Which of 13 crystals that contain selenium comes to a band gap of 1.69 eV, give or take 0.10 eV? To find out, G0W0@PBEsol calculations in VASP are run for one candidate at a time. Structural relaxation was done separately, with PBEsol, prior to the calculations reported here.

The following table lists the candidates with the mean atomic mass of each, taken as known.

```
candidate	mean atomic mass (u)
RbLaSe2 (R-3m)	95.58
Be3CdSe3S (R3m)	51.05
ZnBeCdSe3 (P3m1)	70.62
GaAgSeS (I2_12_12_1)	72.16
ZnBeSe2 (P-4m2)	58.08
SiSe2 (P3_121)	62.01
MgAlSe2I (P2/m)	67.23
Sn4TeSeS2 (Pm)	93.19
Zn3CdSe4 (P3m1)	78.05
Sr4SeS3 (Pm-3m)	65.70
ScTlSeS (P2/m)	90.09
FeSe2 (Pnnm)	71.26
CsRbTeSe4 (Cm)	94.55
```

Earlier results for crystals that contain selenium show that those with a higher mean atomic mass mostly have a smaller band gap, and this guides the choice of candidates. First to be calculated is SiSe2, which comes out at 2.26 eV. As the result is too high, the search moves to a higher mean atomic mass and takes ZnBeCdSe3 (70.62 u), which comes out at 1.99 eV. A straight line through the last two results puts the target at a mean atomic mass of about 80.19 u. Of the candidates left, Zn3CdSe4 comes nearest, at 78.05 u, and gives 1.72 eV. The value is close enough to the target of 1.69 eV, so the search ends with this crystal.